## Finding the biaxial strain in its plane that gives WMo2S6 (single layer) the effective hole mass I want

Which biaxial strain in its plane brings the effective hole mass of WMo2S6 (single layer) to 1.448 mₑ, within 0.020 mₑ, can be answered with GFN1-xTB calculations in tblite 0.8.0, and that is what was done here. Runs are only possible at 0, +1.2, +2.4 and +3.6 %, so the answer has to come from one of those settings.

A first calculation at +2.4 % comes out at 1.064 mₑ. That is lower than wanted. To find out in which direction to move, a second run was done at 0 %, with the result 1.454 mₑ. That meets the target within the tolerance, so we can stop here. An interpolation between the calculated points places exactly 1.448 mₑ at about +0.04 %.